### Screening crystals that contain selenium by elastic constant C33

Question: which of the 12 crystals that contain selenium reaches an elastic constant C33 of 63.93 GPa, within 2.00 GPa? It is answered by calculating one candidate at a time with PET-OMat-S in UPET.

For each candidate, earlier calculations provide the mean nearest-neighbour distance:

| candidate | mean nearest-neighbour distance (Å) |
|---|---|
| GaAgSe2 (P-4m2) | 2.5245 |
| Cd3SeS2 (I-4m2) | 2.5954 |
| Cu5SeS4 (R3m) | 2.2570 |
| NiCuTeSe (R3m) | 2.5467 |
| Na6SeC (R-3m) | 2.6806 |
| YTlSe2 (R-3m) | 3.0030 |
| Ni3SeS (R32) | 2.2736 |
| GaCuHg2Se4 (I-4) | 2.5068 |
| Al2TeSe4 (I4/m) | 2.4926 |
| Zn2AlCuSe4 (I-42m) | 2.4428 |
| Zn2TeSe (R3m) | 2.5362 |
| Ba3Te2Se (P-6m2) | 3.4669 |

Guide for the choice: in earlier results for crystals that contain selenium, the elastic constant C33 is mostly lower where the mean nearest-neighbour distance is larger.

First comes GaAgSe2. Its elastic constant C33 is 73.94 GPa. Too high. Next is Cd3SeS2, chosen for its larger mean nearest-neighbour distance of 2.5954 Å, and it gives 63.01 GPa. That matches the target of 63.93 GPa, and the search stops after two runs.